## Crystals that contain gallium: picking a crystal by its formation energy

Find one of 13 crystals that contain gallium whose formation energy is −0.27 eV/atom, within 0.04 eV/atom. You compute the candidates one after another using PBEsol in Quantum ESPRESSO.

Here is the known mean atomic mass of each candidate.

```
candidate,mean atomic mass (u)
GaCd2AgO4 (Aem2),58.30
ScGaCu2O4 (C2/m),38.22
Ga4As2PN (Amm2),59.21
Ga5InAs5P (Cm),72.42
Mg2GaIn2Hg (Pm),91.43
AlGa5As3P3 (Pmm2),57.77
Ga7P3N4 (R3m),45.50
GaBSbP (R3m),58.32
Ga5InAs2N4 (Cm),55.78
GaCu2Ag (F-43m),76.17
AlGa5Sb6 (P31m),92.18
Al2Ga4As3P3 (P1),54.21
AlGa3As2P2 (P3m1),55.99
```

Past results for crystals that contain gallium guide the search. In these crystals a higher mean atomic mass mostly means a higher formation energy.

For GaCd2AgO4, the first candidate, you obtain −1.07 eV/atom. Since the value falls short of the target, GaCu2Ag comes next, with a higher mean atomic mass of 76.17 u. It gives 0.00 eV/atom. From a linear estimate, the target sits at a mean atomic mass of about 71.66 u. Ga5InAs5P, with 72.42 u, is the nearest candidate left and gives −0.29 eV/atom. The value is close enough to −0.27 eV/atom, so this crystal is the answer.